# Matching the volume per atom of TiNbMoN3 (Amm2) to a target through the biaxial strain in the (001) plane

Question: which biaxial strain in the (001) plane gives TiNbMoN3 (Amm2) a volume per atom of 10.19 Å³, to within 0.02 Å³? Runs with Quantum ESPRESSO at the PBEsol level settle it. The possible settings are -1.6, -0.8, 0, +0.8 and +1.6 %, and no others.

The run at 0 % comes first and gives 9.96 Å³. So far the result is too low, and stretching a crystal usually gives it more volume. The search therefore moves to +0.8 %, with 10.08 Å³. A linear estimate from the last two runs puts the target at about +1.53 %, so we run the closest setting, +1.6 %, and get 10.20 Å³. The target, 10.19 Å³, is met within tolerance, and the search ends.